Screening crystals that contain magnesium by their effective electron mass

Here is our question. Which of 9 crystals that contain magnesium has an effective electron mass of 0.34 mₑ, within 0.01 mₑ? We calculate the effective electron mass for one candidate at a time, using PBE in GPAW 26.7.0. Here is a table of the minimum direct gap for all candidates. The values come from earlier calculations.

```
candidate   structure  minimum direct gap (eV)
Mg2HfSnO6        I4/m                      2.2
Mg3Cd3SeS5       P3m1                      1.6
Mg3TeS2          P3m1                      1.2
MgHgTe2        P6_3mc                      0.3
LuYMgO4          I4mm                      3.4
MgZn2CdS4        P3m1                      1.6
Mg2As2O7         C2/m                      3.1
MgCd3F8          Immm                      3.6
MgSiO3            R3c                      5.0
```

Here is a useful pattern from earlier results. Among crystals that contain magnesium, the effective electron mass is mostly larger when the minimum direct gap is larger. This guides the search.

First we calculate Mg3Cd3SeS5. The result is 0.21 mₑ. The value lies below the target. The next candidate should have a larger minimum direct gap. Mg2As2O7 has 3.1 eV, and it gives 0.40 mₑ. A linear estimate from the last two results places the target near a minimum direct gap of 2.6 eV. The closest remaining candidate is Mg2HfSnO6, at 2.2 eV, giving 0.30 mₑ. After three runs, the search has not found the crystal it was looking for. The search rule and the results so far both point to a minimum direct gap between 2.2 eV and 3.1 eV. We checked the remaining candidates against this range. None of them falls inside it. For comparison, the closest result was 0.30 mₑ, for Mg2HfSnO6.